Reaching a target film height in BaSn2PbF8 (single layer) by varying the biaxial strain in its plane

To find the biaxial strain in its plane at which BaSn2PbF8 (single layer) has a film height of 6.434 Å, within 0.010 Å, a series of PBE calculations was run in GPAW 26.7.0. Runs can be performed at -1.5, 0, +1.5 and +3 %, and at no settings in between.

A first calculation at 0 % returns 6.556 Å. The value is above the target. Since one run alone does not indicate the direction, a second calculation follows at +1.5 %, yielding 6.491 Å. From the last two runs, a linear estimate puts the target at about +2.8 %. The closest setting available is +3 %, and there the result is 6.432 Å. The value is close enough to the target, and the search ends after three runs.